Finding the pressure that gives CoP3 (Im-3) a target shortest interatomic distance

For CoP3 (Im-3), the shortest interatomic distance should come to 2.165 Å, within 0.002 Å. Calculations with PBEsol in the unnamed plane-wave code determine the pressure needed. Calculations are available only at the following settings: -2, -1, 0, 0.3, 0.7, 1.5, 3, 5, 7.5 and 10 GPa.

The first run, at 0 GPa, gives 2.195 Å. So far the result is too high. It is known that pressure usually brings the atoms closer together. The search therefore continues with 1.5 GPa and obtains 2.188 Å. Drawing a straight line through the last two results puts the target near 6.43 GPa. At the nearest setting, 7.5 GPa, the result is 2.164 Å. That falls within the tolerance, which ends the search. It took three runs in total.